To find the biaxial strain in the (100) plane at which SiGe2SnO8 (Imm2) has a mean nearest-neighbour distance of 1.8614 Å, within 0.0010 Å, a series of MACE-MPA-0 calculations was run in MACE. Runs can be performed at -1.5, 0, +1.5 and +3 %, and at no settings in between.

At +1.5 %, the first calculation gives a value of 1.8718 Å.

At this point the result is too high. It is known that stretching a crystal usually moves its atoms apart. This points the search toward −1.5 %, where the value is 1.8516 Å.

A straight line through the last two runs reaches the target at about 0.0 %. The nearest available setting is 0 %, which gives 1.8616 Å.

This is within the tolerance of the target, so the search ends here.